For Al2Ga2AsP3 (Cm), at which strain along [001] under uniaxial stress does the band gap come to 1.14 eV within 0.01 eV? This is settled by PBE calculations in VASP. For reference, the available settings are 0, +0.5, +1 and +1.5 %, and no others.

First run at 0 %: 1.23 eV. Value too high on the first run, at the limit of the range. With only one side left to try, +0.5 % is the obvious next step. It returns 1.18 eV. On a straight line through the last two results, the target would lie at about +0.90 %. The nearest setting to hand is +1 %. It gives 1.14 eV. That is within the tolerance of the target, so the search stops here after three runs.